Which of 11 crystals of space group R3m that contain oxygen has a minimum direct gap of 2.61 eV, within 0.06 eV? This is answered by calculating the minimum direct gap of one candidate at a time, with mBJ in VASP. The geometries were not relaxed with the method used for the values here, but with PBE.

Below, the candidates are listed with their mean atomic mass, which did not need to be calculated for the search.

```
candidate  mean atomic mass (u)
Mg4Zn3O7                  28.95
MgZn7O8                   38.12
GaInCdO4                  51.56
Zn5Cd2O7                  47.41
RbLiTa2O6                 55.03
Al2O3                     20.39
MgZn4O5                   36.58
InGaZnO4                  44.85
KNbO3                     36.00
ScZnGaO4                  34.87
ZrSnPb2O6                 72.03
```

Within crystals of space group R3m that contain oxygen, previous results show an opposite trend between the two properties: as the mean atomic mass increases, the minimum direct gap mostly decreases. The next candidate is chosen with this in mind. First, KNbO3 is calculated. Its minimum direct gap is 4.03 eV. Too high, so the next choice is GaInCdO4, whose mean atomic mass is higher (51.56 u). The result is 2.41 eV. A linear estimate from the last two results places the target near a mean atomic mass of 49.64 u. The closest remaining candidate is Zn5Cd2O7, at 47.41 u. It gives 1.63 eV. The result for Zn5Cd2O7 moved away from the target, against the rule of thumb. So the mean atomic mass is not all that counts, and the search continues. To bring the result up, the search picks a crystal with a lower mean atomic mass: MgZn4O5 (36.58 u). It gives 2.72 eV. Drawing a straight line through the last two points gives a mean atomic mass of roughly 37.67 u for the target, and the nearest remaining candidate, MgZn7O8 (38.12 u), yields 2.60 eV. The search stops here, since this crystal is the one that was looked for.